Which of the crystals of space group Cmmm that contain fluorine has the wanted minimum direct gap

Calculations with PBE in CP2K, done one candidate at a time, were used to find which of 11 crystals of space group Cmmm that contain fluorine has a minimum direct gap of 4.846 eV, within 0.100 eV. The table lists the mean nearest-neighbour distance for each candidate, from previous calculations.

| candidate | mean nearest-neighbour distance (Å) |
|---|---|
| NaAsF4 | 2.1048 |
| CaCdF4 | 2.2633 |
| Sc2InF9 | 2.0378 |
| Sr2OF2 | 2.4886 |
| Sc2BiF9 | 2.0635 |
| MgHgF4 | 2.0966 |
| LuSc2F9 | 2.0444 |
| LaSc2F9 | 2.0713 |
| CaZnF4 | 2.0983 |
| YSc2F9 | 2.0483 |
| CaHgF4 | 2.2973 |

Earlier results for crystals of space group Cmmm that contain fluorine show that those with a larger mean nearest-neighbour distance mostly have a smaller minimum direct gap. That guides the choice here. Sr2OF2 first: 3.011 eV. The result is too low. CaHgF4, whose mean nearest-neighbour distance is 2.2973 Å and so smaller, gives 2.521 eV. The result for CaHgF4 moved away from the target, against the rule of thumb, so mean nearest-neighbour distance is not the only factor. Since the value is too low, a smaller mean nearest-neighbour distance is needed. Sc2BiF9, with 2.0635 Å, gives 4.786 eV. This crystal meets the target within the tolerance. Total: three runs.